The task was to find which of 9 crystals of space group Immm has a density of states near the Fermi level of 0.18 states/eV per atom, within 0.02 states/eV per atom. The density of states near the Fermi level was calculated for one candidate at a time with PBEsol in GPAW 26.7.0. The table below records the mean nearest-neighbour distance of each candidate, as obtained in earlier calculations.

| candidate | mean nearest-neighbour distance (Å) |
|---|---|
| Co2PtGe6 | 2.447 |
| Ta2WMo | 2.746 |
| CoPt2Si6 | 2.352 |
| CrAlF5 | 1.831 |
| Sc3CoC4 | 1.860 |
| NiCu2Rh2 | 2.482 |
| TiGe2 | 2.729 |
| NbPd2 | 2.776 |
| Al2GaAs3 | 2.622 |

Earlier results for crystals of space group Immm showed that those with a larger mean nearest-neighbour distance mostly had a higher density of states near the Fermi level. This trend was used to choose the next candidate.

1. The initial candidate, TiGe2, yielded a density of states near the Fermi level of 0.55 states/eV per atom.
2. The value was above the target. CoPt2Si6 followed, with a smaller mean nearest-neighbour distance of 2.352 Å, and yielded 0.17 states/eV per atom.

The result met the target of 0.18 states/eV per atom within the tolerance, so this was the crystal being sought.